# Finding the biaxial strain in the (0001) plane at which Tl2SnAs2S6 (P-3) attains a chosen minimum direct gap

This section concerns the biaxial strain in the (0001) plane needed for the minimum direct gap of Tl2SnAs2S6 (P-3) to reach 1.49 eV, within a tolerance of 0.03 eV. I ran r2SCAN calculations in VASP at successive settings. Calculations can be carried out only at the following settings: -2.4, -1.2, 0, +1.2 and +2.4 %.

My first run used +1.2 % and gave a value of 1.21 eV. With the result below the target and no direction yet known, I tried −1.2 % next, which gave 1.50 eV. This is close enough to 1.49 eV to fall within the tolerance, so no further runs were needed.